Which share of Ir replaced by Pd gives Co3Ir2 (R-3m) the wanted volume per atom

The question here is which share of Ir replaced by Pd brings the volume per atom of Co3Ir2 (R-3m) to 12.19 Å³, within 0.01 Å³. I ran PBEsol in VASP 6.6.1 to find it. The available runs cover 0, 25, 50, 75 and 100 % and nothing in between.

The first run, at 100 %, gives 12.30 Å³. My first run used a setting at one end of the available range, and the value came out too high. That left only the settings on one side. I ran 75 % next, and it gave 12.28 Å³. That moved toward the target without reaching it. Next is 50 %, further on, which gives 12.25 Å³.

I go further in the same direction, to 25 %, and obtain 12.21 Å³. The value moved toward the target but not enough, so I try 0 %, further along. It gives 12.15 Å³. I found no setting that works. 0 % and 25 % are neighbouring settings, and the target of 12.19 Å³ lies between their results, but neither result is within the tolerance. The closer one is 25 %, at 12.21 Å³. A straight line between the two results reaches the target at about 17 %.

For reference, here are all the runs from this entry, in the order they were made.

```
share replaced (%)  volume per atom (Å³)
100                                12.30
75                                 12.28
50                                 12.25
25                                 12.21
0                                  12.15
```